The task is to find, among 11 crystals of space group R32 that contain oxygen, a crystal with a mean nearest-neighbour distance of 2.0467 Å, within 0.0040 Å. We calculate the mean nearest-neighbour distance for one candidate after another, with CHGNet 0.3.0 in the chgnet package.

We already know the mean atomic mass of each crystal, and the table gives these values.

| candidate | mean atomic mass (u) |
|---|---|
| LaSc2BiO6 | 53 |
| BaAl2B2O7 | 27 |
| SrZrFe2O6 | 39 |
| NbInO3 | 51 |
| LaSc2SbO6 | 45 |
| LaRu2BiO6 | 65 |
| ZrTi2PbO6 | 49 |
| LaTi2BiO6 | 54 |
| GaInO3 | 47 |
| VInO3 | 43 |
| TaInO3 | 69 |

For crystals of space group R32 that contain oxygen, earlier results suggest a simple trend: the mean atomic mass and the mean nearest-neighbour distance tend to rise together, so a higher mean atomic mass mostly means a larger mean nearest-neighbour distance. We let this trend guide the search. Our starting candidate is GaInO3. Its mean nearest-neighbour distance turns out to be 2.0527 Å. The result is above the target. We therefore choose a candidate with a lower mean atomic mass, namely LaSc2SbO6 at 45 u, and obtain 2.1385 Å. This result for LaSc2SbO6 lies further from the target, which the rule of thumb did not predict. So the mean atomic mass is only part of the picture, and we carry on. Since the value is too high, the next candidate should have a lower mean atomic mass. We take SrZrFe2O6, with 39 u, which gives 2.0453 Å. That matches the target of 2.0467 Å, so this is the crystal we wanted, and the search is complete after three runs.